At which share of P replaced by As does the density of InP (zinc blende) come to 4.61 g/cm³? We accept results within 0.04 g/cm³. The calculations use PBE in Quantum ESPRESSO. The runs are limited to 0, 25, 50, 75 and 100 %.

The first result, at 50 %, is 4.98 g/cm³.

The result is too high. One run is not enough to show the direction. So we also run at 75 %, which gives 5.16 g/cm³.

The last step moved away from the target. We try 25 % instead, on the other side. This gives 4.79 g/cm³.

Fitting a straight line to the last two runs, we expect the target at about 1 %. We run at 0 %, as close as we can get. The result is 4.59 g/cm³.

That is close enough to the target of 4.61 g/cm³. The search stops here.